# Identifying, among crystals that contain strontium, a crystal with a specified minimum optical phonon frequency

The aim here is to identify, among 9 crystals that contain strontium, a crystal whose minimum optical phonon frequency equals 52.07 cm⁻¹ within 2.00 cm⁻¹. Candidates are calculated one after another with GAM in VASP. Known values of the mean atomic mass for all candidates are collected in the table below.

```
candidate          mean atomic mass (u)
SrCa2SbN (P4/mmm)                    61
SrRhAs (P6_3/mmc)                    88
SrCa2Se3 (P-3m1)                     67
SrCa2Te3 (P-3m1)                     92
SrCa2S3 (P-3m1)                      44
SrIrAs (P6_3/mmc)                   118
Sr2Au2AsP (P-6m2)                   113
SrCa2AsN (P4/mmm)                    51
SrB2C2 (I4/mcm)                      27
```

For crystals that contain strontium, earlier results suggest that a higher mean atomic mass usually accompanies a lower minimum optical phonon frequency, and the candidates are chosen with this in mind.

For SrIrAs, the first candidate, the calculation yields 43.40 cm⁻¹. Being too low, this value points to a crystal with a lower mean atomic mass. Sr2Au2AsP, with 113 u, is calculated next and gives 43.24 cm⁻¹. With Sr2Au2AsP, the result moves away from the target, in contrast to what the rule of thumb suggests. Since the mean atomic mass is clearly not decisive by itself, the search is continued. Since the value falls short of the target, the next candidate should have a lower mean atomic mass. The choice falls on SrRhAs (88 u), which gives 52.45 cm⁻¹. This identifies the crystal sought, and the search concludes after three runs.